Our aim is to find the pressure at which ZnHgSeS (P3m1) has a density of 6.583 g/cm³, within 0.008 g/cm³. To this end we carry out a series of r2SCAN calculations in GPAW 26.7.0. The calculations, however, can be carried out only at 0, 0.5, 1 and 1.5 GPa, so any answer has to come from among these settings.

We begin at 0 GPa, where the calculation yields 6.435 g/cm³. So far the result is too low. Physics tells us that pressure raises the density, and following that hint we move to 0.5 GPa, where the value comes out at 6.487 g/cm³. The straight line through the two most recent runs crosses the target at about 1.42 GPa. Taking the closest available setting, 1.5 GPa, we find 6.588 g/cm³. The result therefore lies close enough to the target of 6.583 g/cm³, and we stop after three runs.